The task is to find the biaxial strain in the (001) plane at which CoNi3Si2Ge2 (Pm) has a volume per atom of 12.85 Å³, within 0.01 Å³. The runs use SevenNet-0 in SevenNet 0.13.0. Runs can be made only at -1.2, 0, +1.2 and +2.4 %. Settings in between cannot be run.

First run: 0 %, giving 12.74 Å³. Because stretching a crystal usually gives it more volume and the current value is too low, the next setting to try is +1.2 %. This yields 12.80 Å³. Draw a straight line through the last two results. It meets the target at roughly +2.2 %. Next run: +2.4 %, giving 12.86 Å³. The result is close enough to the target 12.85 Å³. No further run is needed.